## Searching crystals of the CsCl type for a wanted transverse speed of sound

The task: among 11 crystals of the CsCl type, find one whose transverse speed of sound is 1.41 km/s, within 0.07 km/s. We run PET-OMat-S in UPET for one crystal at a time. Here is the mean nearest-neighbour distance of each candidate, as found in earlier calculations.

| candidate | mean nearest-neighbour distance (Å) |
|---|---|
| InCo | 2.71 |
| VCr | 2.52 |
| CaAg | 3.22 |
| ScRh | 2.80 |
| HfRu | 2.81 |
| YRh | 2.97 |
| InRu | 2.80 |
| ThBi | 3.42 |
| ZrCu | 2.83 |
| InPt | 2.87 |
| TiRu | 2.67 |

Earlier results give us a rule of thumb for crystals of the CsCl type. When the mean nearest-neighbour distance is larger, the transverse speed of sound is mostly lower. This guides which candidate we try.

Our first calculation is for InRu. It gives 2.52 km/s. The result is too high. We move to a larger mean nearest-neighbour distance and take CaAg (3.22 Å). It gives 1.71 km/s. From the last two results, a straight line points to a mean nearest-neighbour distance of roughly 3.38 Å. We take ThBi, with 3.42 Å, as the closest. It gives 1.34 km/s. The search is over after three runs: this crystal is the one we were looking for.